To pin down the biaxial strain in the (001) plane at which Si3Sn (P-4m2) had a density of 3.47 g/cm³, within 0.01 g/cm³, a series of PBE runs was made in GPAW 26.7.0. Only a fixed set of settings was available for the simulations: -0.75, 0, +0.75 and +1.5 %.

The initial run was made at 0 % and gave 3.53 g/cm³.

With the current value too high, the search drew on a basic fact: stretching a crystal usually lowers its density. Following it, the next run was made at +1.5 % and gave 3.46 g/cm³.

This matched 3.47 g/cm³ closely enough, and the search was complete.

Interpolated from the runs, the setting for exactly 3.47 g/cm³ came out at about +1.286 %.